A search by band gap among crystals of space group Pmn2_1 that contain oxygen

Target: a band gap of 1.54 eV, within 0.07 eV. Candidates: 8 crystals of space group Pmn2_1 that contain oxygen. Method: r2SCAN+rVV10 in VASP, one calculation at a time. Before these calculations, the structures were relaxed with rev-vdW-DF2. Known beforehand: the mean atomic mass of every candidate.

| candidate | mean atomic mass (u) |
|---|---|
| SnPbO2 | 89 |
| MoSeO6 | 34 |
| SnO | 67 |
| GeSnO2 | 56 |
| MoTeO6 | 40 |
| MoSO6 | 28 |
| WMoO6 | 47 |
| PbO | 112 |

The choice rests on earlier results for crystals of space group Pmn2_1 that contain oxygen. In these, the mean atomic mass and the band gap mostly rise together. First candidate: MoTeO6, giving 0.00 eV. The result is below the target. So the next pick is SnO, with a higher mean atomic mass of 67 u. It gives 1.68 eV. By a linear estimate the target lies at a mean atomic mass near 65 u. Among those left, GeSnO2 is closest (56 u). Its result: 1.82 eV. GeSnO2 breaks the rule of thumb. Its result lies further from the target. Other factors besides the mean atomic mass matter. The search continues. Since the result is too high, the next candidate has a lower mean atomic mass. This is WMoO6, with 47 u. Its result: 1.50 eV. That is close enough to 1.54 eV. This crystal is the answer.